Finding the strain along [0001] under uniaxial stress that gives Cd6TeSe3S2 (P31m) a chosen band gap

For Cd6TeSe3S2 (P31m), we search for the strain along [0001] under uniaxial stress that brings the band gap to 0.50 eV, allowing a deviation of 0.01 eV. All runs use LDA in GPAW. Before these calculations, the structures were relaxed with a different method, PBEsol. Only the following settings are available for runs: -1.2, 0, +1.2 and +2.4 %.

Starting at -1.2 %, we find 0.62 eV. The result at the extreme setting exceeds the target, which leaves settings on a single side. Of these, +1.2 % is the next to run, and it returns 0.55 eV. From a straight line through the last two points we estimate +2.9 %. The closest setting available is +2.4 %, giving 0.50 eV. This result is close enough to the target of 0.50 eV, and we stop here after three runs.